Here the question is which crystal among 13 crystals of three elements reaches a minimum optical phonon frequency of 52.8 cm⁻¹, within 7.0 cm⁻¹. We calculate the minimum optical phonon frequency candidate by candidate with PBEsol in VASP 6.6.1.

The table below lists the bulk modulus of every candidate, taken from earlier calculations.

| candidate | bulk modulus (GPa) |
|---|---|
| Sc2CoSn (P4/mmm) | 91.8 |
| HgAs2O6 (P-31m) | 138.8 |
| Pb3TeSe2 (P-3m1) | 50.5 |
| Zr2TiC3 (I4/mmm) | 238.7 |
| ScCuS2 (I-42d) | 78.4 |
| Mg2AsI (R3m) | 24.4 |
| TiRhSb (half-Heusler) | 157.5 |
| Ge2TeSe (R3m) | 47.0 |
| Ta3Ru2W (P4/mmm) | 270.5 |
| NaScS2 (R-3m) | 56.0 |
| GaSnTe2 (P4/mmm) | 48.7 |
| ZrPtSi (half-Heusler) | 168.9 |
| HfGeO4 (I4_1/a) | 236.0 |

We can guide the search with a trend seen in earlier results for crystals of three elements: where the bulk modulus is higher, the minimum optical phonon frequency is mostly higher as well. The first candidate is HgAs2O6, and the calculation gives 98.2 cm⁻¹. Too high. A crystal with a lower bulk modulus should bring us closer, so we try ScCuS2 with 78.4 GPa, which gives 54.6 cm⁻¹. This matches the target of 52.8 cm⁻¹, so the search stops after two runs.